Selection among crystals of two elements by bulk modulus

Problem: which of 11 crystals of two elements has a bulk modulus of 104.8 GPa within 5.0 GPa? The bulk modulus is calculated one candidate at a time with PBE in CP2K 2026.2.

Values of mean nearest-neighbour distance for the candidates, from earlier calculations:

```
candidate     structure  mean nearest-neighbour distance (Å)
Li3Ga             Fm-3m                                 2.77
HfN           NiAs type                                 2.27
TlI           rock salt                                 3.56
ScC           rock salt                                 2.34
InP           rock salt                                 2.78
SiSn           wurtzite                                 2.63
CoGe          CsCl type                                 2.54
ScAg          CsCl type                                 2.98
Al3Ni        Cu3Au type                                 2.72
Al2Au      antifluorite                                 2.62
Ge3C             Pmn2_1                                 2.05
```

Among crystals of two elements, a larger mean nearest-neighbour distance has in earlier results mostly gone with a lower bulk modulus. The choice of candidates follows this rule. Starting with InP, the calculated bulk modulus is 73.5 GPa. The value is below the target, which calls for a smaller mean nearest-neighbour distance. SiSn, at 2.63 Å, gives 54.0 GPa. The result for SiSn does not follow the rule of thumb and moves away from the target. The mean nearest-neighbour distance alone does not govern the outcome. The search continues. Since the value lies below the target, ScC is chosen for its smaller mean nearest-neighbour distance of 2.34 Å. It yields 155.0 GPa. A linear estimate gives about 2.48 Å for the mean nearest-neighbour distance required. Among the candidates not yet calculated, CoGe is closest at 2.54 Å. Its result is 153.6 GPa. Since the value lies above the target, Al2Au is chosen for its larger mean nearest-neighbour distance of 2.62 Å. It yields 107.4 GPa. This crystal is the one sought, and the search ends after five runs.